Target: a minimum direct gap of 2.22 eV for Si (diamond), with a tolerance of 0.03 eV. We vary the biaxial strain in the plane normal to [111] and calculate each case with r2SCAN in the unnamed code. Any run has to use one of -2.5, -2.08, -1.67, -1.25, -0.83, -0.42 and 0 %. Settings in between are not available.

At 0 % the result is 2.74 eV. The first run used an end of the available range and gave a value above the target. Only settings on one side remain, so -1.25 % is run next. It gives 2.51 eV. From the last two runs, a straight line gives about -2.83 %. Closest available is -2.5 %, which gives 2.23 eV. That is inside the tolerance. No further runs are needed.